**Finding a match in effective electron mass among crystals of three elements**

I wanted one of 13 crystals of three elements with an effective electron mass of 0.43 mₑ, within 0.03 mₑ. The candidates were calculated one by one with PBEsol in CP2K. For each candidate, the band gap is already available from earlier calculations:

| candidate | structure | band gap (eV) |
|---|---|---|
| AlGaO3 | R32 | 3.73 |
| CdTeO4 | Pmn2_1 | 0.97 |
| YScN2 | R3m | 2.13 |
| ScIn3O6 | Cm | 1.49 |
| LuIn3C3 | P6_3/mmc | 0.34 |
| GeSnO4 | P312 | 2.15 |
| K2PdC2 | P-3m1 | 1.29 |
| KPO3 | R3m | 3.01 |
| K2SiF6 | Fm-3m | 7.35 |
| CuPN2 | I-42d | 1.70 |
| TiGeO4 | R-3m | 3.93 |
| GaAlN2 | C2 | 2.15 |
| LuAlO3 | R32 | 4.00 |

Earlier results for crystals of three elements show that a larger band gap mostly goes with a larger effective electron mass, so that's a useful guide for picking the next candidate.

1. First up: TiGeO4, with an effective electron mass of 2.39 mₑ.
2. Too high. Moving to a smaller band gap, the next candidate is LuIn3C3 (0.34 eV), which gives 0.06 mₑ.
3. The linear estimate from the last two results is a band gap of about 0.91 eV. CdTeO4 comes closest among those left, with 0.97 eV, and gives 0.24 mₑ.
4. Going by a straight line through the last two results, the target sits at roughly 1.63 eV in band gap. Next is CuPN2 (1.70 eV), the closest match left, at 0.41 mₑ.

This one meets the target of 0.43 mₑ, so the search ends here after four runs.